**A search over the biaxial strain in the (001) plane for the minimum optical phonon frequency of HfSnO4 (Cmmm)**

The aim of this search is to find the biaxial strain in the (001) plane at which the minimum optical phonon frequency of HfSnO4 (Cmmm) reaches 81.61 cm⁻¹, within 2.00 cm⁻¹. The question is answered with PBEsol calculations in VASP 6.6.1. For this question, the available settings are -2.25, -1.5, -0.75 and 0 %. Runs at any setting in between cannot be made.

The initial run is made at 0 % and gives 119.21 cm⁻¹. The search began at one of the two extreme settings, and the value obtained there was too high. This leaves only the settings on a single side as options, and -1.5 % was run next. It gave 97.93 cm⁻¹.

A linear estimate from the last two points puts the target at roughly -2.65 %. The next run is therefore made at -2.25 %, the nearest available setting, and gives 81.56 cm⁻¹. With this result the target of 81.61 cm⁻¹ is met within the tolerance, and the search ends.